Target: an elastic constant C13 of 69 GPa, within 6 GPa, among 10 crystals that contain hafnium. Calculations are PET-OMat-S in UPET, one candidate per run. I collected the volume per atom of the candidates from earlier calculations:

| candidate | structure | volume per atom (Å³) |
|---|---|---|
| HfTi2VO8 | P422 | 10.111 |
| CaHfPN | R3m | 16.660 |
| ZrHfTaN3 | P-3m1 | 11.497 |
| ZrHf4CN4 | R3m | 11.949 |
| Hf4Tl3 | P6/mmm | 22.788 |
| HfTaNb2N4 | P4mm | 11.139 |
| Hf2AlAsTe2 | P-4m2 | 22.673 |
| Sr2ZrHfO6 | P4/mmm | 14.355 |
| Hf4AlGeC2 | P-6m2 | 16.357 |
| ZrHf3Nb2N6 | P3m1 | 11.542 |

For crystals that contain hafnium, earlier results suggest that when the volume per atom is larger, the elastic constant C13 is mostly lower. That guides my next pick.

Candidate 1 is Hf4AlGeC2. Result: 77 GPa. Above target. Next candidate: CaHfPN, volume per atom 16.660 Å³, which is larger. It gives 71 GPa. That matches 69 GPa within tolerance, so I have my crystal.